Finding the biaxial strain in the (0001) plane that gives Ga2TeSe (P3m1) its desired minimum direct gap

At which biaxial strain in the (0001) plane does the minimum direct gap of Ga2TeSe (P3m1) reach 0.967 eV, within 0.030 eV? Calculations with r2SCAN+D3(BJ) in GPAW are used to answer this question. Within this study, a crystal can be computed at -1.6, -0.8, 0, +0.8 and +1.6 % only.

At -1.6 %, the starting point, the calculation returns 1.122 eV. With the extreme setting of the first run giving too high a result, every remaining candidate lay on a single side of it. Of these, -0.8 % was tried next, and the calculation returned 0.953 eV. The result falls within the tolerance, which concludes the search.